Which pressure gives CuAuO2 (R-3m) the wanted lattice parameter a

Target: a lattice parameter a of 2.986 Å for CuAuO2 (R-3m), within 0.004 Å. The pressure is varied. Runs use PBE in VASP. Runs are available only at 0, 2, 4, 6 and 8 GPa.

Starting at 0 GPa gives 3.048 Å. The value is too high, and pressure usually shortens the lattice parameters. So 4 GPa comes next. It gives 3.006 Å. The last two runs, joined by a straight line, point to about 5.9 GPa. The closest available setting is 6 GPa, which gives 2.987 Å. This is within the tolerance. The search ends.